Target: a volume per atom of 21.64 Å³ for CoCu2SnSe4 (I-42m), within 0.04 Å³, to be reached by adjusting the biaxial strain in the (110) plane. Runs use PBEsol in GPAW 26.7.0. Runs are possible only at -1.2, 0, +1.2 and +2.4 %.

Starting at 0 %: 21.88 Å³. Current result too high, and stretching a crystal usually gives it more volume, so the search moves to -1.2 %. Result: 21.62 Å³.

The search ends with this run, as the result lies within the tolerance. Exactly 21.64 Å³ would need about -1.11 %, interpolated between the runs.